This section describes a search among 10 crystals of space group C2/m for a formation energy of −0.43 eV/atom, within a tolerance of 0.05 eV/atom. Each candidate was calculated in turn with PBE as implemented in the unnamed code.

The table below lists the mean atomic mass of each candidate, which is already known.

| candidate | mean atomic mass (u) |
|---|---|
| Ca4NbPS8 | 39 |
| Ga4GeS8 | 47 |
| CuAgPd2 | 96 |
| Nb4CrN5 | 49 |
| ScAl3Ga2N6 | 29 |
| VO2 | 28 |
| InCuO | 65 |
| Ti5SnN6 | 37 |
| Ti2AlN3 | 27 |
| Cu2P2O7 | 27 |

The choice is guided by earlier results for crystals of space group C2/m: those with a higher mean atomic mass mostly also have a higher formation energy.

We started with Ca4NbPS8, which gives −1.26 eV/atom. This is too low, so the next candidate should have a higher mean atomic mass. We chose InCuO, with a mean atomic mass of 65 u, which gives −0.43 eV/atom. With this result, the crystal is identified after two runs.